Goal: a band gap of 5.72 eV, within 0.08 eV. Candidates: 10 crystals that contain sulfur. Method: rev-vdW-DF2 in CP2K 2026.2, one candidate per run. The atomic positions and cells were first relaxed with r2SCAN. Known in advance: the mean atomic mass of each candidate. Here it is:

```
candidate     structure  mean atomic mass (u)
TiPdTe2S2          P2/m                  78.9
ZrPdTe2S2          P2/m                  86.2
MgSO4              Cmcm                  20.1
TaCu3Se2S2         Cmm2                  74.2
ZnAu2SnS4         I-42m                  88.3
TiSn3Se2S6           C2                  62.9
WCS                C2/m                  76.0
GaInS3             C2/m                  56.1
ZnS         zinc blende                  48.7
Ba2ZrHfS6        P2_1/c                  73.7
```

For crystals that contain sulfur, a higher mean atomic mass mostly means a smaller band gap. We use this to choose the next candidate. The first candidate is TiSn3Se2S6. Its band gap comes out at 0.16 eV. Since the result is too low, we choose a crystal with a lower mean atomic mass. This is MgSO4, at 20.1 u. Its result is 5.73 eV. So this is the crystal we were looking for.